The task is to find the thickness of a hydrogen-capped film with (001) faces at which Si (diamond) has an ionisation energy of 5.37 eV, to within 0.04 eV. The calculations use HSE06 in VASP 6.6.1. Keep in mind that the structures were not relaxed with the same method: the relaxation was done with PBEsol. Keep in mind that runs are possible only at 4.1, 6.8, 9.5 and 12.2 Å.

Our first calculation is at 6.8 Å. It gives 5.75 eV.

We are above the target and need a second point to find the direction. At 4.1 Å the result is 6.18 eV.

The last step went the wrong way, so we turn to 9.5 Å, on the other side. This gives 5.52 eV.

The direction was right, the step too short. At 12.2 Å, further on, the result is 5.38 eV.

Since this lies within the tolerance, we stop here.